Biaxial strain in the (100) plane and the mean nearest-neighbour distance of Pt2Si (I4/mmm)

The task is to find the biaxial strain in the (100) plane at which Pt2Si (I4/mmm) has a mean nearest-neighbour distance of 2.475 Å, within 0.001 Å. The runs use PET-OMat-S in UPET. Runs can be made only at 0, +1.2, +2.4 and +3.6 %. Settings in between cannot be run.

The first run is at 0 %. It gives 2.487 Å.

A value that is too high at an end setting leaves one direction open. The search takes that direction. +1.2 % gives 2.480 Å.

From the last two runs, a straight line puts the target at about +2.1 %. At +2.4 % the value is 2.475 Å.

The result is close enough to the target 2.475 Å. No further run is needed.